### Progress on screening point defects in crystals that contain carbon by defect formation energy

We have 11 point defects in crystals that contain carbon and want one whose defect formation energy is −3.5 eV, give or take 0.2 eV. The defect formation energy is calculated with r2SCAN in GPAW, one candidate at a time. For each candidate, the outward shift of the neighbours is known from calculations done before. The values are:

| candidate | crystal structure | defect | mean outward shift of neighbours (Å) |
|---|---|---|---|
| MgGeCS | Pmm2 | S-on-Ge antisite, cell of 32 atoms | −0.159 |
| NbC | rock salt | C vacancy, cell of 31 atoms | 0.121 |
| Si4GeC | P3m1 | Si vacancy (site 4 of 4), cell of 23 atoms | −0.190 |
| LiC | Immm | Li vacancy, cell of 31 atoms | 0.059 |
| Si5PbC6 | Pm | Si-on-C antisite (site 3 of 6), cell of 24 atoms | 0.211 |
| Si2Ge3C | P3m1 | Ge vacancy (next to 3 Ge and 1 Si), cell of 23 atoms | −0.195 |
| GeSiC2 | P-4m2 | C vacancy (next to 4 Si), cell of 31 atoms | −0.014 |
| SiC | P3m1 | Si vacancy (site 2 of 5), cell of 39 atoms | 0.261 |
| Ge7C | P-43m | Ge vacancy (next to 1 C), cell of 31 atoms | 0.374 |
| Si5SnC6 | P31m | C vacancy (site 3 of 3), cell of 35 atoms | −0.033 |
| Si5C3 | P-43m | C-on-Si antisite (next to 4 Si), cell of 32 atoms | −0.249 |

We lean on earlier results for point defects in crystals that contain carbon, in which a larger outward shift of the neighbours mostly goes together with a higher defect formation energy.

First up is the Si vacancy in Si4GeC, with a defect formation energy of 1.8 eV. That is too high, so we moved to a crystal with a smaller outward shift of the neighbours: the C-on-Si antisite in Si5C3, at −0.249 Å. It gives −3.4 eV. That matches the target of −3.5 eV, so this crystal is our answer and the search is done.